## Finding the strain along [0001] under uniaxial stress at which WSiC2 (P6_3mc) reaches a target volume per atom

To find the strain along [0001] under uniaxial stress that brings the volume per atom of WSiC2 (P6_3mc) to 11.70 Å³ (tolerance 0.01 Å³), we ran a series of PBE calculations in GPAW. Only the settings -4.5, -3, -1.5 and 0 % are accessible in the present set of runs.

At 0 %, the initial calculation yields 11.79 Å³. At this stage the result was too high. It is known that stretching a crystal usually gives it more volume, so −3 % was chosen next, giving 11.62 Å³.

A straight line through the last two runs reaches the target at about −1.6 %. The nearest available setting, −1.5 %, gives 11.70 Å³. Since this result is within the tolerance, no further runs were needed. In total, the search took three runs.